The aim is to find the biaxial strain in the (001) plane at which the mean nearest-neighbour distance of K2Au3 (Immm) reaches 2.955 Å, within 0.003 Å. Calculations with PBEsol in SIESTA 5.4.2 are used to answer this. Calculations are available only at the settings 0, +1.2, +2.4 and +3.6 %.

The initial run is made at +3.6 % and gives 3.010 Å. The value so far is too high. Since stretching a crystal usually moves its atoms apart, the next run used +1.2 %, which gave 2.973 Å.

A straight line fitted to the previous two runs crosses the target at about 0.0 %. The next calculation uses the closest available setting, 0 %, and yields 2.953 Å. This meets the target of 2.955 Å within the tolerance, and the search concludes after three runs.